### Search among crystals of space group Fm-3m for a given maximum instantaneous d-shell moment

Question: which of 12 crystals of space group Fm-3m has a maximum instantaneous d-shell moment of 1.732 μB, within 0.060 μB? The maximum instantaneous d-shell moment is calculated with PBEsol+DMFT in w2dynamics, one candidate at a time. Lattice parameters and atomic positions come from an earlier relaxation with r2SCAN. The calculations assume a paramagnet at 600 K. For each candidate, the maximum lasting d-shell moment from earlier calculations is as follows.

<table>
<tr><th>candidate</th><th>max. lasting moment of a d shell (μB)</th></tr>
<tr><td>V3W</td><td>0.4</td></tr>
<tr><td>HfTiBr6</td><td>1.9</td></tr>
<tr><td>Ta3Ru</td><td>0.1</td></tr>
<tr><td>VW3</td><td>0.1</td></tr>
<tr><td>Pd3Sn</td><td>0.0</td></tr>
<tr><td>MnNi6Sn</td><td>3.7</td></tr>
<tr><td>Nb6AlSnC2</td><td>0.2</td></tr>
<tr><td>AlPd7</td><td>0.1</td></tr>
<tr><td>HfTiF6</td><td>2.0</td></tr>
<tr><td>CoPt7</td><td>1.9</td></tr>
<tr><td>HfTiIr6</td><td>0.0</td></tr>
<tr><td>HfTiCl6</td><td>1.9</td></tr>
</table>

Among crystals of space group Fm-3m, a larger maximum lasting d-shell moment mostly goes with a larger maximum instantaneous d-shell moment, according to earlier results. The choice of the next candidate follows this trend. Run 1: MnNi6Sn, maximum instantaneous d-shell moment 3.822 μB. The result is too high. Nb6AlSnC2, with a smaller maximum lasting d-shell moment of 0.2 μB, follows and gives 1.732 μB. With a deviation from 1.732 μB inside the tolerance, this crystal is the one sought.